Which of 8 nitrogen vacancies in crystals that contain nitrogen reaches a defect formation energy of 4.49 eV, within 0.07 eV? Each candidate is calculated in turn with PET-MAD-S 1.6+D3(BJ) in UPET.

The following table gives, for each candidate, the outward shift of the neighbours obtained in earlier calculations.

| candidate | crystal structure | defect | mean outward shift of neighbours (Å) |
|---|---|---|---|
| ScAlInN3 | P3m1 | N vacancy (next to 3 In and 3 Sc), −1.5% biaxial strain in the (0001) plane, cell of 23 atoms | -0.021 |
| Hf3N4 | I-43d | N vacancy, cell of 27 atoms | -0.015 |
| Sc3Al4GaN8 | R-3m | N vacancy (next to 3 Al and 3 Sc), cell of 31 atoms | 0.005 |
| AlIn2N3 | P3m1 | N vacancy (site 2 of 6), cell of 47 atoms | 0.050 |
| Ge3N4 | P31c | N vacancy (site 2 of 4), cell of 27 atoms | -0.082 |
| TaNb5N6 | Pmm2 | N vacancy (site 1 of 4), cell of 23 atoms | 0.007 |
| YSc4N5 | Immm | N vacancy (site 2 of 3), cell of 29 atoms | 0.093 |
| Si3Ge3N8 | P-6 | N vacancy (next to 2 Ge and 1 Si), cell of 27 atoms | -0.053 |

Since earlier results for nitrogen vacancies in crystals that contain nitrogen mostly pair a larger outward shift of the neighbours with a higher defect formation energy, the search is steered accordingly.

The calculation for the N vacancy in TaNb5N6, taken first, yields 3.78 eV.

This result is too low, so a crystal with a larger outward shift of the neighbours is taken next: the N vacancy in AlIn2N3, with an outward shift of the neighbours of 0.050 Å. It gives 3.26 eV.

Against expectation from the outward shift of the neighbours, the result for the N vacancy in AlIn2N3 lies further from the target. Further candidates follow. Since the result is too low, the N vacancy in YSc4N5 is taken next, with its larger outward shift of the neighbours of 0.093 Å. It gives 4.50 eV.

The crystal sought is thus found, its value meeting the target of 4.49 eV within the tolerance.